This section describes a search among 9 crystals of space group Pmma that contain germanium for one whose longitudinal speed of sound equals 4.7 km/s, within 0.1 km/s. Each candidate is calculated individually with MACE-MPA-0 in MACE.

Each candidate is listed below together with its mean atomic mass, which is already known.

```
candidate,mean atomic mass (u)
LaGeNO2,51.5
PdPt3SiGe,132.1
HfTiGe2,92.9
ZnCdGeO4,44.9
SrCaGe2O6,36.9
ZrPtGe2,107.9
ZnGeSnO4,45.8
Co3PdSiGe,64.0
PdIr3SiGe,130.6
```

For crystals of space group Pmma that contain germanium, previous results indicate that the longitudinal speed of sound is mostly lower where the mean atomic mass is higher. The next candidate is chosen on this basis. For SrCaGe2O6, the first crystal considered, the calculation gives 7.6 km/s. This is too high, so a crystal with a higher mean atomic mass is chosen next: PdIr3SiGe, with a mean atomic mass of 130.6 u. It gives 4.7 km/s. This crystal meets the criterion, and no further candidates need to be examined.